### Among crystals that contain rubidium, a crystal with the wanted band gap

One candidate at a time, LDA calculations in SIESTA 5.4.2 give the band gap of 16 crystals that contain rubidium, with the aim of reaching 7.418 eV within 0.200 eV.

The table below collects the formation energy of the candidates, as found in earlier calculations.

\begin{tabular}{lrr}
\hline
candidate & structure & formation energy (eV/atom) \\
\hline
RbHg2AsSe & I-4m2 & -0.28 \\
Rb3AuGe4 & Pmmn & -0.31 \\
RbZnF3 & cubic perovskite & -2.92 \\
RbAgF3 & cubic perovskite & -2.15 \\
CsRbW4N12 & F-43m & -0.06 \\
RbLiO & P6\_3/mmc & -1.64 \\
Cs5RbAu2Ge8 & Pm & -0.36 \\
RbZn2AsSe & I-4m2 & -0.32 \\
RbBi2 & cubic Laves & -0.37 \\
RbLi2PbSe4 & I4mm & -0.89 \\
RbNaPb2Cl6 & P4/mmm & -1.52 \\
Cs2RbTaS8 & I-42m & -1.06 \\
RbMgF3 & cubic perovskite & -3.77 \\
Rb2TeBr3Cl3 & Fmm2 & -1.54 \\
RbCd2AsSe & I-4m2 & -0.37 \\
Rb2NbSbO6 & Fm-3m & -2.34 \\
\hline
\end{tabular}

Since earlier results for crystals that contain rubidium show that those with a higher formation energy mostly have a smaller band gap, the formation energy of each candidate offered a guide to where its band gap would lie. Cs2RbTaS8 is calculated first. Its band gap is 0.743 eV. This is too low, so a crystal with a lower formation energy is next: RbMgF3, whose formation energy is -3.77 eV/atom. It gives 7.438 eV. This is the crystal sought, since its result meets the target of 7.418 eV.